**Setting the volume per atom of La3YO6 (Pm) by adjusting the share of La replaced by Lu**

Using PBEsol in CP2K 2026.2, I searched for the share of La replaced by Lu at which La3YO6 (Pm) has a volume per atom of 14.50 Å³, within 0.10 Å³. Settings other than 0, 33.3, 66.7 and 100 % could not be run, so only those values are covered.

At 0 %, the first calculation comes out at 15.57 Å³.

With the first run at the end of the range already too high, the search could only move one way. Running 33.3 % gave 14.55 Å³. That matches 14.50 Å³ within tolerance, so the search is done.